The strain along [100] under uniaxial stress is varied until the calculated transverse strain of SrCaZrTiO6 (I-4) comes within 0.050 % of -0.231 %. All runs use PET-MAD-S 1.6+D3(BJ) in UPET 0.3.1. Calculations can be carried out only at the following settings: -2, -1, +1 and +2 %.

At -1 %, the first run yields 0.262 %. At this stage the result was too high. It is known that a crystal that is stretched in one direction usually shrinks across it. Accordingly, the search moved to +2 %, where the calculated value was -0.478 %. The straight line through the two most recent points crosses the target at about +1.0 %. A run at +1 %, the nearest available setting, gives -0.241 %. This satisfies the tolerance. In total the search comprised three runs.